This search covers 16 crystals that contain indium. The target is a band gap of 0.8 eV, within 0.1 eV, calculated with rSCAN in GPAW for one candidate at a time. The crystal structures had been relaxed beforehand with a different method, PBEsol.

The mean atomic mass is already known for each candidate and is listed below.

| candidate | mean atomic mass (u) |
|---|---|
| AlGaIn4As2P4 (C222) | 69.14 |
| In4SbAs3 (P-43m) | 100.73 |
| GaIn2SbAs2 (Cm) | 95.16 |
| GaIn2As2P (Cm) | 80.03 |
| Rb2InAgCl6 (Fm-3m) | 60.63 |
| Sc2GaInO6 (R3) | 37.04 |
| In2O3 (P-3m1) | 55.53 |
| AlIn5N6 (P3m1) | 57.09 |
| AlInSbAs (Pmm2) | 84.62 |
| Al2InSb2As (I-4m2) | 81.20 |
| Al3InP4 (P-43m) | 39.96 |
| InAlSb2 (P-4m2) | 96.33 |
| GaIn2N3 (P3m1) | 56.90 |
| Al2GaInO6 (Pm) | 33.45 |
| Al2GaInN4 (P-42m) | 36.82 |
| AlGaIn2As4 (Pmm2) | 78.25 |

Previous calculations on crystals that contain indium show a tendency for the band gap to be smaller when the mean atomic mass is higher, and this informs the selection. The search begins with Al2GaInN4. Its band gap is calculated as 2.4 eV. This is too high, so a crystal with a higher mean atomic mass is taken next: AlGaIn4As2P4, whose mean atomic mass is 69.14 u. It gives 1.2 eV. The last two results, joined by a straight line, point to a mean atomic mass near 79.91 u. The closest remaining candidate, GaIn2As2P (80.03 u), gives 0.6 eV. A straight line through the last two results puts the target at a mean atomic mass of about 76.40 u. Of the candidates left, AlGaIn2As4 comes nearest (78.25 u), and it gives 0.8 eV. This crystal is the one sought, and the search ends here.